This section determines the strain along [1-100] under uniaxial stress at which the density of InSe (R3m) reaches 5.398 g/cm³, within 0.005 g/cm³. The question is answered by calculations with HSE06+D3 in VASP 6.6.1. Results can be obtained at -2, -1, 0, +1 and +2 %, and at no other settings.

The first run, at -1 %, gives 5.375 g/cm³. The result so far is too low. The relation that stretching a crystal usually lowers its density determines the side on which the search continues, and the calculation at -2 % yields 5.398 g/cm³. The value falls within the accepted tolerance, which brings the search to an end after two runs.